Which of these 8 crystals of space group I-42m has a band gap of 0.4 eV, within 0.1 eV? We'll check them one by one, using PBEsol in GPAW. We didn't relax the structures in this step. They'd been relaxed with r2SCAN before. We don't have to calculate the mean atomic mass. It's already known for every candidate:

| candidate | mean atomic mass (u) |
|---|---|
| NaLaZr2O6 | 44.03 |
| Zn2AlCuS4 | 43.69 |
| Sc2CuAgS4 | 48.70 |
| Zn2GaCuS4 | 49.03 |
| Zn2InCuS4 | 54.67 |
| Cu2HgSiS4 | 60.50 |
| Cu2HgSbS4 | 72.21 |
| Cu3SbSe4 | 78.54 |

In crystals of space group I-42m, earlier results link the two the other way round. A higher mean atomic mass mostly means a smaller band gap. We let that steer the choice.

1. Start with Cu3SbSe4. It comes out at 0.0 eV.
2. The value is too low, so we move to a lower mean atomic mass. We take Cu2HgSbS4 (72.21 u) and get 0.0 eV.
3. That's below the target. We go for a lower mean atomic mass: Cu2HgSiS4, with 60.50 u. Result: 0.4 eV.

So this is the crystal we were looking for.